For W3Mo (Cmmm), the share of W replaced by Zr is to be found at which the distance to the site's neighbours comes to 2.826 Å, with a tolerance of 0.010 Å. The runs are done with MACE-MPA-0 in MACE. No settings other than 0, 4.17, 8.33 and 16.67 % are accessible for the runs.

The first run is made at 0 %, and 2.744 Å is obtained.

Too low a value was returned by the first run, made at an extreme setting. This left settings on a single side, of which 8.33 % was taken next. It gave 2.806 Å.

The direction was right, but the step was too short. A run further on, at 16.67 %, gives 2.857 Å.

Since no setting lies between 8.33 % and 16.67 %, and neither of their results is within the tolerance of the target, the search stops here. The target of 2.826 Å is bracketed by the two results. The closest result is 2.806 Å, at 8.33 %, and a straight-line estimate gives about 11.6 % for 2.826 Å.